Screening crystals that contain lead for a target bulk modulus

Among 9 crystals that contain lead, I'm looking for one whose bulk modulus comes to 83.0 GPa, within 3.0 GPa. Method: SevenNet-l3i5 in SevenNet 0.13.0, one candidate per run. Earlier calculations give the volume per atom of every candidate, listed below.

| candidate | structure | volume per atom (Å³) |
|---|---|---|
| Sr2ZrPbO6 | P4/mmm | 15.244 |
| TaPb2BiS6 | C2/m | 25.593 |
| Ni3PtSi2Pb2 | Pm | 16.625 |
| GaCu6Pb | Pmm2 | 14.347 |
| Si6SnPb | P-42m | 25.082 |
| Na2PbO2 | I4/mmm | 16.321 |
| Pb5Se4S | Immm | 29.473 |
| TiSiPb2O6 | P4/mmm | 11.498 |
| Mg4SnPbO8 | F-43m | 12.044 |

Past results on crystals that contain lead point one way. A larger volume per atom usually comes with a lower bulk modulus, and that helps decide what to try.

First candidate: Sr2ZrPbO6. Its bulk modulus comes out at 132.1 GPa. The result is above the target, so the next candidate should have a larger volume per atom. Si6SnPb has 25.082 Å³ and comes out at 56.1 GPa. The result is below the target, so the next candidate should have a smaller volume per atom. Ni3PtSi2Pb2 has 16.625 Å³ and comes out at 84.7 GPa. This crystal fits the target of 83.0 GPa. The search ends here.